The aim is the pressure that brings the change in volume per atom of TiWO4 (Pmn2_1) to -0.84 %, within 0.10 %. Calculations with vdW-DF-cx in SIESTA 5.4.2 answer this. The accessible settings are limited to 2, 4, 6 and 8 GPa.

The calculation at 6 GPa comes first and gives -2.26 %. Too low, but with one run the direction is unknown. A second run at 8 GPa gives -3.38 %. A linear estimate from the last two runs puts the target at about 3.5 GPa. The nearest setting available is 4 GPa, which gives -1.53 %. A straight line through the last two runs reaches the target at about 2.5 GPa. The nearest available setting, 2 GPa, gives -0.78 %. This lies within tolerance, so the search stops after four runs.

The following table collects all runs from the preceding description, in the order in which they were made.

```
pressure (GPa),change in volume (%)
6,-2.26
8,-3.38
4,-1.53
2,-0.78
```